The question was which of 9 crystals that contain nickel has a density of states at the Fermi level of 0.323 states/eV per atom, within 0.020 states/eV per atom. The density of states at the Fermi level was calculated with PBE in the unnamed plane-wave code, for one candidate at a time. Listed below is the mean nearest-neighbour distance of each candidate, taken from earlier calculations.

```
candidate  structure  mean nearest-neighbour distance (Å)
NiCu5Sn2        Pmm2                               2.6279
NiPtSiGe          Pm                               2.4000
Al5Co3Ni2       Cmmm                               2.4747
Ni2SiGe       P2_1/m                               2.3162
NiCu6Pt        Fm-3m                               2.5959
Co3Ni2Ru5       Cmmm                               2.5808
InNi2As       Pmn2_1                               2.4419
Fe4Ni           C2/m                               2.4682
Ti2NiSn         Ama2                               2.6050
```

For crystals that contain nickel, a larger mean nearest-neighbour distance has been found in earlier results to go mostly with a higher density of states at the Fermi level. The choice was guided by this.

For Ti2NiSn, the first candidate, the density of states at the Fermi level came out as 0.906 states/eV per atom. Too high a result was obtained, and the next candidate, InNi2As, was picked for its smaller mean nearest-neighbour distance of 2.4419 Å. Its result is 0.371 states/eV per atom. By a linear estimate through the last two results, the target lies at a mean nearest-neighbour distance of about 2.4273 Å. Among the remaining candidates, NiPtSiGe is closest, at 2.4000 Å, and gave 0.318 states/eV per atom. With this value the target of 0.323 states/eV per atom is reached within the tolerance, and this crystal was taken as the answer after three runs.